Setting the volume per atom of LuYAl2O6 (R32) by variation of biaxial strain in the (0001) plane

Target: volume per atom of LuYAl2O6 (R32) equal to 10.018 Å³, within 0.030 Å³. The biaxial strain in the (0001) plane needed is found from PET-MAD-S 1.6+D3(BJ) calculations in UPET 0.3.1. Runs are possible only at the following settings: -2, -1, 0, +1 and +2 %.

The first run is made at -1 %. Result: 9.735 Å³.
Result so far: too low. It is known that stretching a crystal usually gives it more volume. Accordingly, 0 % was run next and gave 9.886 Å³.
By a straight line through the two latest results, the target lies at about +0.9 %. The run at +1 %, nearest to it, gives 10.037 Å³.
Result accepted: +1 % gives 10.037 Å³, after three runs in all.